This page records a search among 12 crystals of space group Fmmm for a density of 4.9 g/cm³, within 0.3 g/cm³. Each candidate is calculated in turn with PET-MAD-S 1.6 in UPET 0.3.1. For each candidate, the mean atomic mass is known beforehand. These values are listed here.

| candidate | mean atomic mass (u) |
|---|---|
| AgMo4 | 98 |
| CaPd2Si2 | 62 |
| CsSnPbI5 | 137 |
| SiC | 20 |
| W3Mo2 | 149 |
| CdPdSi | 82 |
| Ti4Si3C | 36 |
| TiMo4 | 86 |
| In2TeS | 97 |
| CaSbCl | 66 |
| TaMo6 | 108 |
| Cs2Pt3S4 | 109 |

Earlier results for crystals of space group Fmmm show that those with a higher mean atomic mass mostly have a higher density. This was used to guide the choice of candidates.

CaSbCl is calculated first, and its density comes out as 4.0 g/cm³. Too low a value is found, so the search moves to a higher mean atomic mass. For TiMo4, with 86 u, 9.0 g/cm³ is obtained. The value lies above the target, and a candidate with a lower mean atomic mass is taken: CdPdSi (82 u), which gives 8.0 g/cm³. Search outcome: no match. According to the guiding rule and the values computed so far, the wanted crystal should have a mean atomic mass in the range 66 u to 82 u. No candidate left untested falls within this range. The closest value, 4.0 g/cm³, was given by CaSbCl.